We seek, among 10 films that contain sulfur, a crystal whose ionisation energy equals 5.87 eV to within 0.05 eV. Each candidate is computed in turn with PBE+D3(BJ) in GPAW. Prior to these calculations, the geometries were relaxed using PBE.

As a starting point, the table below gives the band gap of each candidate from earlier calculations.

| candidate | crystal structure | film | band gap (eV) |
|---|---|---|---|
| In2SeS(100) | Pmn2_1 | 8.2 Å | 1.3 |
| MgZn2SeS2(100) | I-4m2 | 8.0 Å | 2.3 |
| Mg2TeS(10-10) | – | 7 Å, S at the surface | 1.5 |
| ZnBeTeS(11-20) | R3m | 3.9 Å | 3.3 |
| In4CdAs4S(11-20) | R3m | 6.5 Å | 0.7 |
| ZnS(11-20) | wurtzite | 5.8 Å | 2.8 |
| SiS2(110) | I-42d | 10.0 Å | 2.4 |
| BaS(110) | rock salt | 9.1 Å | 2.2 |
| NaBiS2(100) | Fdd2 | 10.2 Å | 1.0 |
| CdS(110) | zinc blende | 6.3 Å | 1.7 |

Guided by earlier results for films that contain sulfur, in which a larger band gap mostly accompanies a higher ionisation energy, the search picks candidates accordingly.

First in line is Mg2TeS(10-10), with an ionisation energy of 5.65 eV. A larger band gap is needed, and CdS(110) (1.7 eV) is calculated next, returning 5.91 eV. Since this agrees with the target of 5.87 eV, the search ends with this crystal.